We want to find the strain along [1-100] under uniaxial stress that brings the density of TaMoTe2Se2 (P-6m2) to 8.195 g/cm³, with a tolerance of 0.009 g/cm³, using rev-vdW-DF2 calculations in VASP. Runs are available only at -2.4, -1.2, 0, +1.2 and +2.4 %, and no intermediate settings may be used.

A first calculation at 0 % yields 8.101 g/cm³.

So far the value is too low. Since stretching a crystal usually lowers its density, the next setting should lie on the side that corrects this, and we therefore try −2.4 %, which gives 8.195 g/cm³.

Since this is close enough to the target of 8.195 g/cm³, no further runs are needed.